## Adjusting pressure to reach a chosen mean nearest-neighbour distance in NbWMo2S8 (Pmm2)

The question was at which pressure the mean nearest-neighbour distance of NbWMo2S8 (Pmm2) came to 2.399 Å, within 0.001 Å. This was answered by PBE+D3(BJ) calculations in GPAW 26.7.0. We could run the calculations at 0, 1.5, 3 and 6 GPa, and at no other settings.

The series began at 0 GPa, with a result of 2.409 Å.

The value so far was too high. Since pressure usually brings the atoms closer together, the next run used 3 GPa, on the side this pointed to, and gave 2.399 Å.

That met the target within the tolerance. The search was closed after two runs.